Control of Young's modulus in AlRu (CsCl type) by pressure

At which pressure does the Young's modulus of AlRu (CsCl type) reach 325.63 GPa, within 3.00 GPa? This is answered by calculations with PBEsol in VASP 6.6.1. Calculations are available only at the following settings: 0, 3, 6 and 12 GPa.

We begin at 0 GPa, which yields 297.32 GPa. Since the first run sat at the end of the available range and fell short of the target, the remaining candidates all lie on one side. 6 GPa is taken next and yields 323.57 GPa. This meets the target of 325.63 GPa within the tolerance. The search is complete.